This search varies the biaxial strain in the (001) plane for UWB4 (Cmmm) until its volume per atom comes within 0.02 Å³ of 10.65 Å³. Each run uses PET-OMat-S in UPET 0.3.1. Runs are possible only at 0, +1, +2 and +3 %.

The first run, at 0 %, gives 10.48 Å³.

With the value too low, the search turns to +1 %, because stretching a crystal usually gives it more volume. The run gives 10.58 Å³.

A linear estimate places the target at about +1.7 %. Since +2 % is the nearest available setting, the next run uses it and gives 10.70 Å³.

No setting reaches 10.65 Å³ within the tolerance. +1 % and +2 % are neighbours, and their results bracket the target, but neither lies within the tolerance. The closest is +2 %, with 10.70 Å³. A straight line between the two results reaches 10.65 Å³ at about +1.6 %.